Calculations with GFN1-xTB in tblite are used to find the strain along [100] under uniaxial stress at which the minimum direct gap of WMo3S8 (Imm2) comes to 1.47 eV, allowing a deviation of 0.01 eV. These calculations start from structures that had been relaxed with PBE+D3(BJ). Only the settings -1.5, -0.75, 0, +0.75 and +1.5 % are accessible to calculation.

The first run, at 0 %, gives 1.52 eV.

The value exceeds the target. One run alone does not indicate the direction of change, so a further run follows at +0.75 %, giving 1.47 eV. This value lies within the tolerance, so no further runs are needed.